### Adjusting pressure to reach a chosen mean nearest-neighbour distance in K3Sb (Fm-3m)

The mean nearest-neighbour distance of K3Sb (Fm-3m) should come to 3.63 Å (tolerance 0.01 Å). The pressure is varied, and each setting is calculated with PBEsol in VASP. The available settings are 0, 0.5, 1 and 1.5 GPa, and no others can be run.

At 1.5 GPa the result is 3.53 Å.

Pressure usually brings the atoms closer together. With the value too low, that points to 1 GPa as the next setting. Result: 3.56 Å.

Drawing a straight line through the two latest results points to roughly -0.17 GPa. At 0 GPa, the nearest setting, the value is 3.64 Å.

That is within the tolerance of the target, so the search stops here.

All runs described above are listed below in the order they were made.

| pressure (GPa) | mean nearest-neighbour distance (Å) |
|---|---|
| 1.5 | 3.53 |
| 1 | 3.56 |
| 0 | 3.64 |